### The biaxial strain in the (001) plane at which HfTiO4 (Pmmm) reaches a target volume per atom

We look for the biaxial strain in the (001) plane that brings the volume per atom of HfTiO4 (Pmmm) to 11.637 Å³ within 0.040 Å³, calculating with PBEsol in Quantum ESPRESSO. Within this protocol, a run can be made at each of -2, -1, 0, +1 and +2 %, and at no setting outside this list.

A first calculation at 0 % returns 11.459 Å³. The value so far is too low. Since stretching a crystal usually gives it more volume, the next run moves to +1 %, which gives 11.645 Å³. With this the target of 11.637 Å³ is met within the tolerance, and the search is complete.